Which of 15 crystals that contain vanadium has a density of states near the Fermi level of 1.652 states/eV per atom, within 0.050 states/eV per atom? The density of states near the Fermi level is calculated for one candidate at a time, with PBEsol in Quantum ESPRESSO. Earlier calculations give the volume per atom of each candidate. The table below lists them.

| candidate | structure | volume per atom (Å³) |
|---|---|---|
| VPtSi | half-Heusler | 15.9 |
| V4C3N | Pm-3m | 8.6 |
| Ti2VC2N | I4mm | 9.3 |
| Ta2NbVC3 | R3m | 11.6 |
| VMn | WC type | 11.9 |
| TiNbV2Si4 | Pmmm | 13.7 |
| Ti2Nb2VN5 | I4mm | 9.7 |
| HfVSe4 | Cmmm | 22.8 |
| Ti2VWSi4 | Pmmm | 13.8 |
| V2N | P-31m | 10.2 |
| VRe | CsCl type | 13.6 |
| NbV3Si3Ge | Pm | 13.9 |
| Ti3V2CN4 | R3m | 9.0 |
| TiV2 | cubic Laves | 14.4 |
| TaV2N3 | R32 | 9.2 |

Among crystals that contain vanadium, a larger volume per atom mostly goes with a higher density of states near the Fermi level, according to earlier results. The search made use of this.

The first candidate is Ti2VC2N. Its density of states near the Fermi level is 0.423 states/eV per atom. This lies below the target. A larger volume per atom is needed. TiV2 has 14.4 Å³ and gives 2.585 states/eV per atom. By a linear estimate, the target lies at a volume per atom of about 12.2 Å³. The nearest candidate left is VMn (11.9 Å³). It gives 1.656 states/eV per atom. This crystal is therefore the one sought.